The target is a surface energy of 1.60 J/m², within 0.07 J/m². There are 13 films with (11-20) faces to choose from. Each is calculated in turn with SevenNet-l3i5+D3(BJ) in SevenNet.

The mean nearest-neighbour distance of every candidate is known from earlier calculations. We list them below.

| candidate | crystal structure | film | mean nearest-neighbour distance (Å) |
|---|---|---|---|
| WN2(11-20) | P-6m2 | 5.8 Å | 1.5779 |
| ScAlO3(11-20) | R3m | 9.6 Å | 1.8787 |
| LiTaO3(11-20) | R3c | 5.1 Å | 1.8800 |
| Zn4Se3S(11-20) | R3m | 9.8 Å | 2.3771 |
| GdY2N3(11-20) | P-3m1 | 3.4 Å | 2.1733 |
| AlGa2N3(11-20) | P3m1 | 7.9 Å | 1.8804 |
| Al2In3As3P2(11-20) | R3m | 4.1 Å | 2.4591 |
| BeCdHgTe3(11-20) | P3m1 | 6.7 Å | 2.6001 |
| KBiS2(11-20) | R-3m | 12.3 Å | 2.7558 |
| GaAlP2(11-20) | R3m | 5.8 Å | 2.3355 |
| BaAgBi(11-20) | P6_3/mmc | 9.8 Å | 3.0393 |
| Al2O3(11-20) | R-3 | 4.8 Å | 1.7529 |
| ScGaIn2N4(11-20) | R-3m | 8.0 Å | 2.1241 |

We choose candidates using a trend in earlier results for films with (11-20) faces. In these, the surface energy is mostly lower when the mean nearest-neighbour distance is larger.

Zn4Se3S(11-20) is the first candidate. It gives 0.62 J/m². Since the value is too low, we move to a smaller mean nearest-neighbour distance. The candidate is ScAlO3(11-20) (1.8787 Å), which gives 1.66 J/m². The result is close enough to the target of 1.60 J/m². This crystal is the answer, found after two runs.